Biaxial strain in its plane required for a given band gap of Bi4Te3Se3 (single layer)

At which biaxial strain in its plane does Bi4Te3Se3 (single layer) attain a band gap of 1.089 eV, within 0.010 eV? The question was addressed by a series of r2SCAN+D3(BJ) calculations in VASP. The geometries were taken from an earlier relaxation with PBE. Of all conceivable settings, runs are possible only at 0, +0.75, +1.5 and +2.25 %.

At 0 %, the first calculation yielded 1.165 eV. The first run was made at the extreme end of the available settings, and its result was too high. Only settings on one side therefore remain, and +1.5 % was taken next. It gave 1.014 eV. From a straight line through the last two points, the target is expected at approximately +0.75 %, so the nearest available setting, +0.75 %, was used next, giving 1.087 eV. This is within the tolerance of the target, and the search was ended after three runs.

The runs are summarised below in chronological order.

```
strain (%),band gap (eV)
0,1.165
1.5,1.014
0.75,1.087
```